### Target mean nearest-neighbour distance of SrS (rock salt) and the corresponding biaxial strain in the (111) plane

For SrS (rock salt), the biaxial strain in the (111) plane that brings the mean nearest-neighbour distance to 2.9871 Å within 0.0030 Å was sought through calculations with LDA in ABINIT. Only the values 0, +1.5, +3 and +4.5 % can be sampled in the calculations.

The calculation at +4.5 %, the first of the series, gave 3.0028 Å. Because stretching a crystal usually moves its atoms apart, a value that is too high indicates on which side the next setting should lie. Accordingly, +3 % was tried, with a result of 2.9855 Å. This result is within the tolerance, so the search was concluded. Exactly 2.9871 Å would be obtained at about +3.14 %, according to interpolation between the runs.